We search among 14 point defects in crystals that contain tungsten for one with a change in volume per atom of −1.01 %. A difference of 0.20 % is allowed. Each candidate is calculated in turn with PBE+D3(BJ) in VASP.

Earlier calculations give the distance to the site's neighbours of each candidate. The table below lists them.

```
candidate,crystal structure,defect,mean distance to neighbours (Å)
W2Mo2Se3S5,P3m1,"Sb-doped, cell of 36 atoms",2.6013
W3MoS8,Pmm2,"Nb-doped, cell of 24 atoms",2.4347
WMo3Se8,Pmm2,"Fe-doped, cell of 24 atoms",2.4581
TaW2MoS8,Pmm2,"Bi-doped, cell of 24 atoms",2.6465
NbW3S8,Pmm2,"Te-doped, cell of 24 atoms",2.7429
TaWMo2Se8,P-6m2,16.7% Sb,2.7411
W4SeS7,Cm,14.3% P,2.4250
NbWTe2Se2,P-6m2,"Sb-doped, cell of 24 atoms",2.9608
WS2,P6_3/mmc,12.5% Ga,2.4382
W3MoSe2S6,Pm,"P-doped, cell of 24 atoms",2.4234
WMoSe4,P-3m1,"Bi-doped, cell of 36 atoms",2.8810
WTeSe,P-6m2,"Mo-doped, cell of 24 atoms",2.7014
W2Mo2TeS7,P3m1,"Sc-doped, cell of 36 atoms",2.5220
W3MoTe2Se6,P3m1,"As-doped, cell of 48 atoms",2.5648
```

Earlier results hold a useful hint for point defects in crystals that contain tungsten. Those with a larger distance to the site's neighbours tend to have a larger change in volume per atom. So the distance to the site's neighbours guides the search. First we calculate P-doped W3MoSe2S6. Its change in volume per atom is −1.32 %. Too low. We need a larger distance to the site's neighbours, so we take Fe-doped WMo3Se8 (2.4581 Å). It gives −0.26 %. Linear estimate puts the distance to the site's neighbours at about 2.4335 Å, so Nb-doped W3MoS8 (2.4347 Å) is next. It gives 0.32 %. Against the rule of thumb, Nb-doped W3MoS8 takes us away from the target. The distance to the site's neighbours is not the only factor. The search continues. We are above the target, and a crystal with a smaller distance to the site's neighbours comes next: W4SeS7 with 14.3% P, at 2.4250 Å. Its result is −1.08 %. The result is close enough to −1.01 %, and the search stops here.